Looking for the right mean nearest-neighbour distance among crystals that contain manganese

Goal: find, among 9 crystals that contain manganese, a crystal with a mean nearest-neighbour distance of 2.1236 Å, within 0.0200 Å. We run PBEsol in VASP on one candidate at a time. For guidance, this is the known mean atomic mass of each candidate:

| candidate | mean atomic mass (u) |
|---|---|
| CaMn2O4 (I4_1/a) | 30.6 |
| Mn3FeCo4P4 (Pm) | 48.4 |
| MgMn2GaNi4 (R-3m) | 54.8 |
| VMn2Si (Heusler) | 47.2 |
| Na2MnN2 (P-3m1) | 25.8 |
| MnFeNi2 (I-4m2) | 57.0 |
| MnPt (P4/mmm) | 125.0 |
| Zr2MnMoB8 (Pmmm) | 35.0 |
| MnAlFe2 (Heusler) | 48.4 |

Looking at earlier results for crystals that contain manganese, we see that a higher mean atomic mass usually comes with a larger mean nearest-neighbour distance. That tells us where to look.

The first candidate is MgMn2GaNi4, which gives 2.4623 Å.

Too high. Next is Na2MnN2, whose mean atomic mass is lower at 25.8 u, and it gives 2.1255 Å.

So this is the crystal we were looking for.